## Finding the biaxial strain in the (0001) plane that gives ZnSe (wurtzite) its target in-plane stress

We want the biaxial strain in the (0001) plane at which the in-plane stress of ZnSe (wurtzite) comes to -1.177 GPa, give or take 0.200 GPa. Calculations with Stillinger-Weber in LAMMPS should tell us. We can run the calculations at -2, -1, +1 and +2 % and at no other settings.

We start at +1 % and get 1.133 GPa. So far the result is too high. We know that more stretching needs more tensile stress, so that points to -2 % as the next setting. It gives -2.340 GPa. A straight line through the last two runs reaches the target at about -1.0 %. The nearest available setting is -1 %, which gives -1.107 GPa. That is inside the tolerance, so the search stops here after three runs.